The aim is to find, among 12 crystals of three elements, a crystal whose Debye temperature equals 770.66 K to within 20.00 K. Candidates are evaluated successively by PBEsol calculations with the unnamed code. Previously calculated values of the mean nearest-neighbour distance are available for all candidates and are reported in the table that follows.

```
candidate  structure  mean nearest-neighbour distance (Å)
Si7GeC8         P3m1                                 1.89
NaAgCl2       P4/mmm                                 2.75
ScNbO4          P2/c                                 1.94
TaGaN2          P3m1                                 1.98
TiCuAg2         P3m1                                 2.71
CoCu2Mo         P4mm                                 2.49
KAg2I3          Cmcm                                 2.95
Ca4As2O       I4/mmm                                 2.55
HfTa3C4       I4/mmm                                 2.23
ZrTiC2        P4/mmm                                 2.25
Ce3ZrO8        Pm-3m                                 2.26
Al4AsP3        P-43m                                 2.38
```

As earlier results for crystals of three elements show, candidates whose mean nearest-neighbour distance is larger usually have a Debye temperature that is lower. The search is steered by this trend.

Calculation of the Debye temperature of CoCu2Mo, the first candidate, gives 432.22 K. With the result too low, ScNbO4 is selected for its smaller mean nearest-neighbour distance (1.94 Å). Its calculated value is 542.60 K. The result being too low, the search proceeds to Si7GeC8, whose mean nearest-neighbour distance of 1.89 Å is smaller. It returns 1059.31 K. After three runs, no crystal satisfying the criterion was identified. The closest result is 542.60 K for ScNbO4. According to the guiding rule and the data collected, the sought crystal should exhibit a mean nearest-neighbour distance between 1.89 Å and 1.94 Å, and none of the candidates not yet examined lies there.